# The shear strain between [001] and [100] at which ZrHfTaNb2N5 (Imm2) reaches the wanted mean nearest-neighbour distance

You wanted to know what shear strain between [001] and [100] brings the mean nearest-neighbour distance of ZrHfTaNb2N5 (Imm2) to 2.209 Å, give or take 0.001 Å. I ran PBE calculations in VASP to find out. The set-up only allows runs at 0, +1.2, +2.4 and +3.6 %, so I can't check any intermediate values.

To begin with I did a run at 0 % and got 2.213 Å. The first run used a setting at one end of the range, and its result was too high. That leaves only the settings on one side, so I tried +1.2 % next, which gave 2.209 Å. That falls within the tolerance, so no further runs were needed.